**A search among films that contain germanium for a chosen ionisation energy**

The question was which of 11 films that contain germanium had an ionisation energy of 5.080 eV, within 0.080 eV. The ionisation energy was calculated with PBE in GPAW 26.7.0, one candidate at a time. The calculations started from structures that had already been relaxed with PBEsol.

Earlier calculations had already given the band gap for every candidate. These values are collected below.

```
candidate            crystal structure                     film  band gap (eV)
Mg2Si3GeN6(110)                      –  10 Å, Ge at the surface          2.205
Si5Ge(010)                        Imm2         17.4 Å, H-capped          0.811
Cd3Ge5Pb2N10(11-20)                  –   8 Å, Pb at the surface          0.477
GeSe2(110)                       I-42d                   10.2 Å          1.359
Ge2SnTe2Se(11-20)                 P3m1                    4.2 Å          0.773
TiGeO4(100)                     Pmn2_1                    4.4 Å          0.962
Li2GeO3(110)                    Cmc2_1                   14.3 Å          3.507
SrAlGeH(11-20)                    P3m1                    4.2 Å          0.466
Si3Ge(11-20)                      P3m1          7.7 Å, H-capped          1.776
BeGeAs2(11-20)                    P3m1                    7.6 Å          0.726
MgGeO3(001)                       C2/c                    5.1 Å          2.858
```

Earlier results for films that contain germanium had shown that those with a larger band gap mostly had a higher ionisation energy, and this guided the choice.

Starting with Cd3Ge5Pb2N10(11-20), the calculation gave 4.536 eV.

As the value was below the target, TiGeO4(100) was calculated next, having a larger band gap, 0.962 eV. It gave 6.598 eV.

A straight line through the two most recent results met the target at a band gap of about 0.605 eV. Since BeGeAs2(11-20) came nearest with 0.726 eV, it was taken next and gave 5.071 eV.

This result met the target of 5.080 eV within the tolerance, so the crystal sought had been identified after three runs.